Goal: find the pressure at which Ca2GeSnF8 (P4mm) has a band gap of 3.79 eV (±0.02 eV). All runs used r2SCAN+rVV10 in the unnamed code. Runs are only available at 0, 1, 2, 3 and 4 GPa.

At 0 GPa the result is 4.13 eV. The value from the first run, at the edge of the available settings, is too high. That leaves one direction only, and 2 GPa gives 3.94 eV. A straight line through the last two runs reaches the target at about 3.6 GPa. The nearest available setting is 4 GPa, which gives 3.80 eV. That meets the target of 3.79 eV within the tolerance, so no further runs are needed.

Every run above is in the table below, in the order it was made.

```
pressure (GPa)  band gap (eV)
0                        4.13
2                        3.94
4                        3.80
```